### Locating a target ionisation energy within films with (001) faces

From a set of 9 films with (001) faces, a crystal with an ionisation energy of 5.622 eV, within 0.050 eV, is to be found by successive PBEsol calculations with Quantum ESPRESSO 7.5.

Earlier calculations provide the mean nearest-neighbour distance of every candidate, and these values are collected below.

| candidate | crystal structure | film | mean nearest-neighbour distance (Å) |
|---|---|---|---|
| Hf3Se2O4(001) | – | 8 Å, Se at the surface | 2.155 |
| La2O3(001) | P-3m1 | 6.0 Å | 2.408 |
| PbTe(001) | rock salt | 16.1 Å | 3.109 |
| SiGeO4(001) | P-42_1m | 16.7 Å | 1.797 |
| SrZnO2(001) | Pnma | 5.6 Å | 2.004 |
| Al2Ga2GeO8(001) | C2/m | 7.6 Å | 1.820 |
| SrZrO3(001) | Pnma | 11.5 Å | 2.112 |
| HfO2(001) | P2_1/c | 5.2 Å | 1.978 |
| InS(001) | Pnnm | 7.9 Å | 2.530 |

Candidates are selected on the basis that, for films with (001) faces, earlier results mostly link a larger mean nearest-neighbour distance with a lower ionisation energy.

1. For Hf3Se2O4(001), chosen as the starting candidate, the ionisation energy is found to be 5.813 eV.
2. Since this result is too high, a crystal with a larger mean nearest-neighbour distance is selected next: La2O3(001), with 2.408 Å, which gives 5.632 eV.

This crystal is therefore the one sought, and the search was ended after two runs.